There are 15 crystals of space group P-4m2 to choose from, and the aim is a volume per atom of 11.4 Å³, within 0.8 Å³. Each candidate's volume per atom is computed separately at the PET-MAD-S 1.6 level in UPET 0.3.1. The following table lists the known mean atomic mass of all candidates.

```
candidate    mean atomic mass (u)
La3Sc3Tl2C2                  98.4
HfTaC2                       95.9
Ba2Hf2H3N3                   67.7
SiSn2C                       69.4
Hg2PbP2                     134.1
YGaN2                        46.7
Mg4Te3Se                     69.9
Zr3In2Pb3N2                 115.3
Be2TeSe                      56.1
Sr3Mg2Zr3                    73.1
Ti2CuAuSi4                   58.6
TiW7                        166.8
SiSn3                        96.1
InCuH2O2                     35.4
SiGeC6                       21.6
```

Which candidate to try is decided with reference to crystals of space group P-4m2, for which earlier work shows that a higher mean atomic mass is mostly accompanied by a larger volume per atom.

We begin with La3Sc3Tl2C2, which gives 23.7 Å³. The value lies above the target, and InCuH2O2, whose mean atomic mass of 35.4 u is lower, is tried next. The result is 11.0 Å³. This is the crystal that was sought, and the search ends after two runs.